Task: find the strain along [001] under uniaxial stress that gave TiVO4 (I-4m2) a volume per atom of 11.61 Å³, to within 0.01 Å³. The calculations were done with PET-OMat-S in UPET 0.3.1. Runs could be carried out only at 0, +1.2, +2.4 and +3.6 %, so the search was restricted to these settings.

Starting at +3.6 %, we found 11.78 Å³. At this stage the value was too high. It is known that stretching a crystal usually gives it more volume. The search therefore continued with +1.2 %, and the result was 11.67 Å³.

A straight line through the last two runs reached the target at about −0.1 %. The nearest available setting was 0 %, which gave 11.61 Å³. The value was within the tolerance of the target, which ended the search.

The following table summarises the runs in the order in which they were done.

| strain (%) | volume per atom (Å³) |
|---|---|
| 3.6 | 11.78 |
| 1.2 | 11.67 |
| 0 | 11.61 |